At which biaxial strain in its plane does the mean nearest-neighbour distance of ZrHf2S6 (single layer) reach 2.5444 Å, within 0.0008 Å? I answered this with PBEsol calculations in GPAW. Runs are possible at -0.75, 0, +0.75 and +1.5 % and at no other settings.

At -0.75 % the result is 2.5279 Å. The result so far is too low. Since stretching a crystal usually moves its atoms apart, I moved to 0 %, which gives 2.5333 Å. By a straight line through the two latest results the target lies at about +1.54 %. At +1.5 %, the closest available, I get 2.5442 Å. The target of 2.5444 Å is met within the tolerance, and the search stops.